The task is to find, among 12 crystals that contain boron, one with a degree of spin polarisation near the Fermi level of 50 % to within 3 %. I run PBEsol in VASP for one candidate after another. I took the structures from an earlier relaxation with PBE. The mean atomic mass of all candidates is known beforehand. It is given in the following table.

| candidate | structure | mean atomic mass (u) |
|---|---|---|
| MnBC | P-6m2 | 25.92 |
| CoBC | P-6m2 | 27.25 |
| FeCo2NiB2 | Cm | 42.34 |
| FeB | Pnma | 33.33 |
| FeNiB2 | Amm2 | 34.04 |
| VGe2B | R3m | 51.75 |
| VMnB2O6 | R-3 | 22.35 |
| FeNiB2 | I-4m2 | 34.04 |
| FeBC | P-6m2 | 26.22 |
| FePdB2 | Amm2 | 45.97 |
| FeCoB2 | I-4m2 | 34.10 |
| FeCoB2 | Amm2 | 34.10 |

For crystals that contain boron, earlier results link a higher mean atomic mass to a lower value of degree of spin polarisation near the Fermi level in most cases. I pick candidates with this in mind.

The search begins with CoBC. Its degree of spin polarisation near the Fermi level is 87 %. The result is above the target. Next is FeCo2NiB2, with a higher mean atomic mass of 42.34 u, which gives 49 %. The result lies within the tolerance, so this crystal is the one sought.